Locating the volume per atom at which KCl (CsCl type) reaches a set band gap

Find the volume per atom for which the band gap of KCl (CsCl type) is 6.78 eV, to within 0.03 eV. The band gap comes from PBE0 calculations in VASP. The available settings are 26.596, 26.809, 27.162, 27.728, 28.258, 28.294, 28.86, 29.426 and 29.991 Å³. There are no runs at any other setting.

We start at 28.294 Å³. That gives 6.84 eV. 27.728 Å³ next, since the result is too high and a single run shows no direction. It gives 6.95 eV. On a straight line through the last two results, the target sits at about 28.603 Å³. At 28.86 Å³, the nearest setting, we get 6.77 eV. Inside the tolerance. The search finishes after three runs.